Selecting from films that contain zinc by ionisation energy

Among 10 films that contain zinc, one with an ionisation energy of 5.93 eV (tolerance 0.03 eV) is sought. Each candidate is calculated separately, WC in GPAW 26.7.0. The calculations used structures previously relaxed with PBEsol. Earlier calculations give the band gap of each candidate:

```
candidate,crystal structure,film,band gap (eV)
ZnO(001),rock salt,10.7 Å,0.8
CdZnS2(11-20),–,"8 Å, S at the surface",2.1
MgZnSe2(11-20),R3m,8.2 Å,2.3
ZnSe(11-20),wurtzite,6.0 Å,2.4
MgZnTe2(11-20),P3m1,8.8 Å,2.3
Zn3CdO4(010),Cm,8.3 Å,1.0
Mg2ZnHg2Te5(010),Cm,4.5 Å,2.1
Zn2Cd2TeS3(11-20),–,"8 Å, Te at the surface",2.1
Zn2TeS(11-20),R3m,6.1 Å,1.8
MgZnO2(110),–,"8 Å, Zn at the surface",1.3
```

The choice of candidates follows a trend seen earlier for films that contain zinc. Those with a larger band gap mostly have a higher ionisation energy. The first candidate is MgZnO2(110). Its ionisation energy comes out as 4.57 eV. The result is too low. Moving to a larger band gap, ZnSe(11-20) at 2.4 eV gives 5.94 eV. The result is close enough to 5.93 eV, and the search ends with this crystal.